I looked for the thickness of a film with (110) faces at which the work function of ZrRu (CsCl type) reaches 4.242 eV, within 0.002 eV, by calculating it with PBEsol in GPAW. Only 6.9, 9.1, 11.4 and 13.7 Å can be used as settings.

A first run at 13.7 Å results in 4.238 eV. The value from the first run, taken at an end of the range, was too low. The settings left to try all lie on the same side of it. Of these, 9.1 Å is next, with a result of 4.342 eV. With the target between the values at 9.1 Å and 13.7 Å, I chose 11.4 Å, which lies between these settings, and obtained 4.243 eV. The value is within the tolerance, so the search was complete after three runs.